The question was which of 8 crystals of three elements comes to a minimum optical phonon frequency of 47 cm⁻¹, within 4 cm⁻¹. I calculated the minimum optical phonon frequency one candidate at a time with PBEsol+SOC in the unnamed code.

Below is a table of the candidates with their mean atomic mass, known in advance.

| candidate | mean atomic mass (u) |
|---|---|
| AgGaS2 (I-42d) | 60 |
| BaZrO3 (cubic perovskite) | 55 |
| GaAuTe2 (I-42d) | 130 |
| Cd2SeS (P4/mmm) | 84 |
| MgCuBi (half-Heusler) | 99 |
| CsMgBi (P4/nmm) | 122 |
| HfSiO4 (I4_1/amd) | 45 |
| InAuTe2 (I-42d) | 142 |

Among crystals of three elements, a higher mean atomic mass has mostly gone with a lower minimum optical phonon frequency in earlier results, which helped decide which candidate to try. To begin with I took GaAuTe2, which gave 27 cm⁻¹. Since the result was below the target, I moved to CsMgBi, with a lower mean atomic mass of 122 u, and got 44 cm⁻¹. This is therefore the crystal the search was meant to find, reached after two runs.